So, for Ga3P2N (Cc), we're looking for the strain along [100] under uniaxial stress where the volume per atom comes out at 16.887 Å³, within 0.010 Å³. Each run is a PET-MAD-S 1.6 calculation in UPET 0.3.1. The runs available to us cover 0, +1, +2 and +3 %, and nothing in between.

Starting with 0 %, the result is 16.792 Å³.

With the value too low, and given that stretching a crystal usually gives it more volume, the next setting to try is +1 %. It gives 16.891 Å³. Here the result is inside the tolerance, and the search is done after two runs.